We want the pressure that brings the lattice parameter b of Sc2GaN3 (Immm) to 4.477 Å, with a tolerance of 0.007 Å. To find it, we run calculations with PBE in VASP at several settings. The available settings are limited to 0, 5, 10 and 20 GPa.

At 0 GPa, the first calculation gives 4.515 Å.

The value so far is too high. Since pressure usually shortens the lattice parameters, the next setting should be 5 GPa. It gives 4.475 Å.

This is within the tolerance, so the search ends here.